Candidates are 10 crystals that contain magnesium. Want band gap at 1.45 eV, within 0.10 eV. optB88-vdW in CP2K, one at a time. Structures were relaxed beforehand with a different method, PBEsol.

Candidates and their mean atomic mass, known in advance:

```
candidate	structure	mean atomic mass (u)
LaMg2TaO6	R-3	46.4
MgZn7Te8	Pm	93.9
Mg4SiGe2SnN8	P1	31.3
Mg2GeSnN4	Pc	37.0
Mg3Cd5SeS7	P3m1	58.6
MgAg2SiS4	Aem2	49.5
Mg3Cu5SeS7	P3m1	43.4
Mg2ZnHgS4	P4mm	55.4
MgSiN2	R3m	20.1
MgAg2SiS4	P1	49.5
```

Earlier results on crystals that contain magnesium: as the mean atomic mass rises, the band gap mostly falls. A higher mean atomic mass usually means a smaller band gap. This guides which candidate to try. Started with Mg4SiGe2SnN8. Got 2.79 eV. The value is too high. With a higher mean atomic mass of 49.5 u, MgAg2SiS4 (Aem2) is next and gives 1.46 eV. That matches the target of 1.45 eV. This is the crystal we looked for.